### A prescribed mean nearest-neighbour distance for Al2Ga2AsP3 (Amm2) and the strain along [010] under uniaxial stress required to reach it

The aim is to find the strain along [010] under uniaxial stress that brings the mean nearest-neighbour distance of Al2Ga2AsP3 (Amm2) to 2.396 Å, within 0.001 Å. This is done by a sequence of calculations with PBE in VASP. The settings open to calculation are restricted to -2.4, -1.2, 0, +1.2 and +2.4 %.

The search is begun at +1.2 %, where 2.400 Å is obtained.

Because the current result is too high and stretching a crystal usually moves its atoms apart, the search proceeds to 0 %. The value found there is 2.394 Å.

Although the results for the neighbouring settings 0 % and +1.2 % lie on either side of the target of 2.396 Å, both fall outside the tolerance. The best available result is therefore that for 0 %, namely 2.394 Å. If the result is assumed to vary linearly between 0 % and +1.2 %, the target corresponds to about +0.4 %.